## Finding a target effective hole mass among crystals of four elements

We look for a crystal with an effective hole mass of 1.5 mₑ, allowing 0.1 mₑ, among 11 crystals of four elements. One candidate at a time is calculated with PBE in the unnamed plane-wave code.

Previous calculations provide the minimum direct gap of each candidate. They are listed in the table below.

```
candidate     structure  minimum direct gap (eV)
Al2GaAs2P          Imm2                      1.5
MgNb2Pb3O9        P-3m1                      2.6
SrZrAg2Se4         Cmm2                      1.2
MgBe3Te2S2          R3m                      1.8
Lu2ScAlO6         P-6m2                      2.9
Cs2NaPb3I9        P-3m1                      1.5
Hf2SiSnO8         I-4m2                      3.4
AlGa4In3P8           Pm                      1.0
SiGe2Sn3C6           Cm                      1.5
MgSnPb4Te6        P-3m1                      0.6
Zn3Be2Te3Se2        R3m                      0.8
```

For crystals of four elements, previous results suggest a simple guide: where the minimum direct gap is larger, the effective hole mass is mostly larger as well. The candidates are picked with this in mind.

1. The first candidate is Zn3Be2Te3Se2, with an effective hole mass of 0.3 mₑ.
2. Because this is too low, we try MgBe3Te2S2, which has a larger minimum direct gap (1.8 eV), and obtain 0.4 mₑ.
3. That is too low, so the next candidate has a larger minimum direct gap: MgNb2Pb3O9, with 2.6 eV. It gives 0.5 mₑ.
4. The result falls short, and the next choice is Hf2SiSnO8, whose minimum direct gap of 3.4 eV is larger. It yields 3.7 mₑ.
5. A linear estimate through the last two results gives a minimum direct gap of about 2.9 eV. Next is Lu2ScAlO6, with 2.9 eV, the closest among the remaining candidates. The result is 1.5 mₑ.

The search ends with this crystal, after five runs.